### Search over pressure for a target phonon-limited resistivity at 300 K in Rh (fcc)

At which pressure does the phonon-limited resistivity at 300 K of Rh (fcc) reach 3.84 μΩ cm, within 0.05 μΩ cm? Calculations with r2SCAN in the unnamed plane-wave code answer this question. For this search, the permitted settings are 0, 5, 10 and 15 GPa and no others.

Starting at 0 GPa, the calculation yields 4.51 μΩ cm.

Because the opening run already used the outermost setting and came out too high, the search could move in one direction only. The next run used 10 GPa, with the result 3.85 μΩ cm.

The target of 3.84 μΩ cm is met within the tolerance, and no further runs are needed.